Calculations with PBEsol in VASP 6.6.1 are used to track down the biaxial strain in the (11-20) plane at which the volume per atom of CdSnO3 (R-3) comes to 13.700 Å³, allowing a margin of 0.030 Å³. Because runs can only be performed at 0, +1.5, +3 and +4.5 %, the question comes down to choosing among these settings.

The search begins at 0 %, where the result is 13.061 Å³.

So far the result is too low. Physics offers a guide here: stretching a crystal usually gives it more volume. Following that hint, the next run uses +3 % and yields 13.482 Å³.

Fitting a straight line to the last two points puts the target near +4.6 %. At +4.5 %, the nearest setting available, the result is 13.688 Å³.

With that, the target of 13.700 Å³ is met within the tolerance, and three runs turned out to be enough.